To locate the pressure giving a change in volume per atom of -3.4 % (within 0.2 %) for Co2NiIr (P4/mmm), a series of PBE calculations was run in Quantum ESPRESSO 7.5. The grid of settings comprised 4, 8, 12 and 16 GPa only.

The search began at 4 GPa, where the value was -1.8 %.

The starting run was made at the end of the available range, and its value was too high. Only settings on one side were left, and 8 GPa was tried next. It gave -3.3 %.

With this result inside the tolerance, the search ended.